A sequence of runs with PBEsol in GPAW is carried out to identify the biaxial strain in the (100) plane at which the density of MnFeCo6 (P4/mmm) equals 9.29 g/cm³ within 0.02 g/cm³. The settings considered here are restricted to -1.2, 0, +1.2 and +2.4 %.

The first run, at +2.4 %, yields 9.05 g/cm³.

It is known that stretching a crystal usually lowers its density. With the current value too low, the calculation was therefore repeated at 0 %, which yielded 9.29 g/cm³.

The result is therefore sufficiently close to the target of 9.29 g/cm³, and no further runs were needed.